### Which of the crystals that contain nitrogen meets a target band gap

Which of 11 crystals that contain nitrogen has a band gap of 1.075 eV, within 0.100 eV? The band gap is calculated with MS2 in GPAW, one candidate at a time. All calculations use structures previously relaxed with PBE. For guidance, the mean atomic mass of each candidate is given here.

\begin{tabular}{lrr}
\hline
candidate & structure & mean atomic mass (u) \\
\hline
YSc2InN4 & Cmmm & 43.7 \\
Ga2PN & P3m1 & 46.1 \\
GaAlN2 & R3m & 31.2 \\
Al2GaBN4 & Aem2 & 23.8 \\
Sc2GaN3 & P-3m1 & 33.6 \\
HgGeAsN & P3m1 & 90.5 \\
B2PN & P3m1 & 16.7 \\
TaNb3V2N6 & P-62m & 53.8 \\
AlN & wurtzite & 20.5 \\
Al2GaBN4 & Pm & 23.8 \\
AlN & zinc blende & 20.5 \\
\hline
\end{tabular}

Earlier results for crystals that contain nitrogen show that a higher mean atomic mass mostly goes with a smaller band gap. This guides the choice.

Candidate one is Al2GaBN4 (Aem2), at 3.261 eV.

The value exceeds the target, which points to a higher mean atomic mass. TaNb3V2N6, with 53.8 u, gives 0.000 eV.

Drawing a straight line through the two latest points gives a mean atomic mass near 43.9 u, so YSc2InN4 (43.7 u) is next. It gives 1.098 eV.

This crystal fits the target, and no further candidates are needed.